## Strain along [001] under uniaxial stress required for a target volume per atom in CuAu (P4/mmm)

Question: at which strain along [001] under uniaxial stress does the volume per atom of CuAu (P4/mmm) reach 14.24 Å³, within 0.01 Å³? The answer is obtained from PBEsol calculations in VASP 6.6.1. Calculations are available only at -3, -1.5, 0, +1.5 and +3 %.

The first run, at 0 %, gives 14.20 Å³. The result is too low. The next setting, +3 %, was taken on the side indicated by the fact that stretching a crystal usually gives it more volume. It gave 14.29 Å³.

By a linear estimate from the two latest runs, the target lies at about +1.3 %. The run is made at +1.5 %, the nearest possible setting, and gives 14.24 Å³. The deviation from the target 14.24 Å³ is within the tolerance, so the search stops here.